Finding the biaxial strain in the (0001) plane that gives MoS2 (R3m) the wanted mean nearest-neighbour distance

Our question is this: which biaxial strain in the (0001) plane brings the mean nearest-neighbour distance of MoS2 (R3m) to 2.4054 Å, to within 0.0007 Å? To find out, we run calculations with PBE+D3(BJ) in VASP 6.6.1. The available settings are -1, -0.5, 0, +0.5 and +1 %, and runs can only be done at these values.

We start at 0 % and get 2.3987 Å. Our result is too low, so we need to move the setting. We know that stretching a crystal usually moves its atoms apart. That points us to +0.5 %, which gives 2.4021 Å. Following a straight line through the last two runs, the target should be at about +0.99 %. So we try +1 %, the nearest available setting, and get 2.4057 Å. That is close enough to the target of 2.4054 Å, so the search stops here after three runs.